Surface energy of HfTiSbP (P6_3mc) as a function of thickness of a film with (11-20) faces

Using PBE in the unnamed code, I searched for the thickness of a film with (11-20) faces at which HfTiSbP (P6_3mc) has a surface energy of 1.47 J/m², within 0.01 J/m². Only the settings 3.7, 5.6, 7.5 and 9.3 Å are open to calculation here.

My first run was at 7.5 Å, and the result is 1.49 J/m². The value is too high. With a single run the direction is not yet clear, so I tried 3.7 Å next, which gives 1.06 J/m². Since the target falls between the results at 3.7 Å and 7.5 Å, the next run was at 5.6 Å, between the two. The result is 1.47 J/m². With this result the search is finished, after three runs in total.